Share of Cd replaced by Zn and the density of CdO (rock salt)

The task is to locate the share of Cd replaced by Zn for which the density of CdO (rock salt) equals 7.0 g/cm³, with a tolerance of 0.1 g/cm³. All runs use PBEsol in Quantum ESPRESSO. Because the runs were restricted to 0, 25, 50, 75 and 100 %, intermediate settings are not considered here.

The first run, at 75 %, gives 7.2 g/cm³. The value is too high. Since one run alone does not indicate the direction, a second calculation follows at 100 %, yielding 7.0 g/cm³. Since the target of 7.0 g/cm³ is met within the tolerance, the search stops here.